This section seeks the thickness of a film with (001) faces for which KNaTe (Pnma) attains an ionisation energy of 3.769 eV, allowing a deviation of 0.010 eV. The ionisation energy is calculated with LDA using CP2K. The crystal structures used in these calculations had previously been relaxed with r2SCAN. Runs were possible at 4.6, 9.2, 13.9 and 18.5 Å only, and the discussion below is confined to these settings.

The first calculation, at 4.6 Å, gives 3.457 eV. With the initial run placed at the end of the range and its result lying below the target, every remaining candidate setting lies on a single side. Of these, 13.9 Å is taken next, and it gives 3.740 eV.

The previous step brought the value closer to the target without reaching it. Continuing in the same direction, a run at 18.5 Å yields 3.770 eV. At 18.5 Å, the calculation gives 3.770 eV, which satisfies the target of 3.769 eV. In total, three runs were required.